At which pressure does the lattice parameter a of WS3 (P6/mmm) reach 8.981 Å, within 0.010 Å? We answer this with GFN1-xTB calculations in tblite. We can run calculations at 0, 2, 4 and 6 GPa, and at no other settings.

At 0 GPa, the starting point, the result is 9.057 Å. It is well established that pressure usually shortens the lattice parameters. With the current value too high, the sensible next choice is 4 GPa, and it yields 8.908 Å. A linear estimate from the last two results puts the target near 2.0 GPa. We therefore run at 2 GPa, the closest available setting, and obtain 8.979 Å. This is close enough to the target of 8.981 Å, within the tolerance, and the search ends after three runs.